**Finding the biaxial strain in the (001) plane at which TiTa2Nb2Ru5 (P4/mmm) has the desired mean nearest-neighbour distance**

Calculations with PBE, run in VASP 6.6.1, are used to find the biaxial strain in the (001) plane that gives TiTa2Nb2Ru5 (P4/mmm) a mean nearest-neighbour distance of 2.7214 Å within 0.0010 Å. Calculations are possible at -1.5, 0, +1.5 and +3 % and at no other settings.

The search begins at 0 %, with a result of 2.7032 Å.

As stretching a crystal usually moves its atoms apart, and the present result is too low, the setting +1.5 % lies on the appropriate side. Its run gives 2.7118 Å.

A linear estimate through the two latest runs gives about +3.2 %. The run at the nearest setting, +3 %, yields 2.7221 Å.

This is within the tolerance, and the search ends here.